The pressure that gives ZrC (rock salt) a chosen Debye temperature

For ZrC (rock salt), the Debye temperature depends on pressure. The aim is a value of 659.4 K, within 0.6 K. The calculations are done with PET-OMAD-S in UPET. The settings at which a calculation may be performed are restricted to 0, 1.5, 3 and 6 GPa.

The search begins at 0 GPa. There the value is 647.5 K. An end setting was tried first, and the value was too low. The remaining settings all lie on one side of it. Next comes 1.5 GPa, which gives 647.8 K.

Progress, but not enough. The next run goes further, to 6 GPa. The result is 659.0 K. The target is met within the tolerance. That ends the search after three runs.